# Tuning the density of HfSnO4 (Cmmm) by biaxial strain in the (001) plane

For HfSnO4 (Cmmm), I need the biaxial strain in the (001) plane that brings the density to 7.96 g/cm³, within 0.02 g/cm³. The runs use LDA in the unnamed plane-wave code. I have no settings other than 0, +1, +2 and +3 % to work with.

I begin with 0 % and get 8.29 g/cm³. The value so far is too high. Since stretching a crystal usually lowers its density, I moved to +1 %, which gave 8.18 g/cm³. Drawing a straight line through the last two results, I expect the target at about +3.0 %. At +3 %, the nearest setting, the result is 7.96 g/cm³. This result is within the tolerance, so no further runs are needed.